Using PBE in the unnamed plane-wave code, we looked for the biaxial strain in the (0001) plane at which the volume per atom of GaInSbP (P3m1) equals 28.500 Å³ to within 0.090 Å³. Because runs can only be done at -2, -1, 0, +1 and +2 %, the question has to be settled at one of these settings.

The search begins at 0 %, where the value is 28.335 Å³. Our current value is too low. Physics points the way here: stretching a crystal usually gives it more volume. Following that, we moved to +1 % and obtained 28.779 Å³. Between the neighbouring settings 0 % and +1 % the result passes the target of 28.500 Å³, yet neither of them lands within the tolerance. The closest we can get is 0 %, which gives 28.335 Å³. A linear estimate between the two places the target at about +0.4 %.